### Finding the strain along [0001] under uniaxial stress that gives TiSnPb2O6 (R3m) a chosen density

We want the density of TiSnPb2O6 (R3m) at 8.403 g/cm³, within 0.008 g/cm³. Calculations with PBE in GPAW tell us which strain along [0001] under uniaxial stress achieves this. Here the calculation accepts only a few settings, namely -1.6, -0.8, 0, +0.8 and +1.6 %.

A first calculation at 0 % gives 8.341 g/cm³.

The value so far is too low. Since stretching a crystal usually lowers its density, we move to -1.6 %, which gives 8.423 g/cm³.

The target lies between the results at -1.6 % and 0 %, so we run next at -0.8 %, between the two. It gives 8.382 g/cm³.

The target, 8.403 g/cm³, lies between the results for -1.6 % and -0.8 %, but neither is within the tolerance. The closest is -1.6 %, with 8.423 g/cm³. A straight line between the two results reaches the target at about -1.21 %.